## Which strain along [1-100] under uniaxial stress gives Co3Ni2Si10 (R-3m) the volume per atom we want?

The task is to find the strain along [1-100] under uniaxial stress at which Co3Ni2Si10 (R-3m) has a volume per atom of 12.58 Å³, within 0.01 Å³, using PBEsol calculations in the unnamed code. The calculations can only be run at a fixed set of settings: -3, -2, -1 and 0 %.

To begin with, a calculation at 0 % yields 12.63 Å³.

It is well established that stretching a crystal usually gives it more volume. Given that the current value is too high, -1 % is the natural next choice, and it yields 12.58 Å³.

That is within the tolerance, so the search ends after two runs.